# The formation energy of crystals that contain bismuth and the search for a target value

Here 13 crystals that contain bismuth are screened for a formation energy of -0.6903 eV/atom, within 0.0900 eV/atom. The formation energy of each candidate is computed separately with PBE in Quantum ESPRESSO. Earlier calculations provide the volume per atom of the candidates. The following table summarises them.

```json
[
  {"candidate": "Sc2TiBiO6 (R32)", "volume per atom (Å³)": 12.85},
  {"candidate": "SrCuBiSe3 (Cmcm)", "volume per atom (Å³)": 25.77},
  {"candidate": "ScBi (rock salt)", "volume per atom (Å³)": 27.33},
  {"candidate": "BiF3 (Fm-3m)", "volume per atom (Å³)": 12.08},
  {"candidate": "NbBiN2Cl2 (Cmmm)", "volume per atom (Å³)": 19.25},
  {"candidate": "Ba2NbBiO6 (P4/mmm)", "volume per atom (Å³)": 16.21},
  {"candidate": "CrBiPO (P4/nmm)", "volume per atom (Å³)": 17.07},
  {"candidate": "GaBi (NiAs type)", "volume per atom (Å³)": 26.99},
  {"candidate": "Na2Sr6BiSbO12 (R-3)", "volume per atom (Å³)": 15.41},
  {"candidate": "InNi2Bi (Pmn2_1)", "volume per atom (Å³)": 17.86},
  {"candidate": "BaBi2 (P6/mmm)", "volume per atom (Å³)": 39.94},
  {"candidate": "Li2NbBiO6 (Amm2)", "volume per atom (Å³)": 15.39},
  {"candidate": "Al3BiO6 (Cm)", "volume per atom (Å³)": 12.05}
]
```

Within crystals that contain bismuth, earlier results show a trend. Those whose volume per atom is larger mostly have a formation energy that is higher. This trend guides which candidate is taken next.

The first candidate, Sc2TiBiO6, gives -2.5654 eV/atom.

A result that is too low calls for a larger volume per atom. The candidate ScBi has 27.33 Å³. It yields -0.6809 eV/atom.

This crystal is therefore the one that was sought.